### Searching crystals that contain chlorine for a given Young's modulus

Using PBE+D3(BJ) in SIESTA 5.4.2, I calculate the Young's modulus of 10 crystals that contain chlorine one by one until one comes to 29 GPa, within 5 GPa. The table below lists the mean nearest-neighbour distance of each candidate, taken from earlier calculations.

```
candidate,structure,mean nearest-neighbour distance (Å)
Rb3BrCl2,P-6m2,3.33
Ba2NaClO6,Fm-3m,2.02
KPb2PCl2,P-6m2,3.01
KSr2AsCl2,P-6m2,3.11
KCl,rock salt,3.14
BaNaSrClO6,F-43m,1.99
CsSnI2Cl,Pmmm,3.19
Cs2CdCl4,I4/mmm,2.86
Cs2CdCl2F2,I4/mmm,2.49
Mg2AsCl,R3m,2.55
```

In earlier results for crystals that contain chlorine, the mean nearest-neighbour distance and the Young's modulus mostly move in opposite directions: a larger mean nearest-neighbour distance usually means a lower Young's modulus. I let this guide the search.

1. My first calculation is for KSr2AsCl2, which gives 36 GPa.
2. I need a lower value, so I go to a crystal with a larger mean nearest-neighbour distance. For CsSnI2Cl, with 3.19 Å, I get 21 GPa.
3. This is too low, so I take a crystal with a smaller mean nearest-neighbour distance next: KCl, whose mean nearest-neighbour distance is 3.14 Å. It gives 28 GPa.

This is the crystal I was looking for, so the search ends after three runs.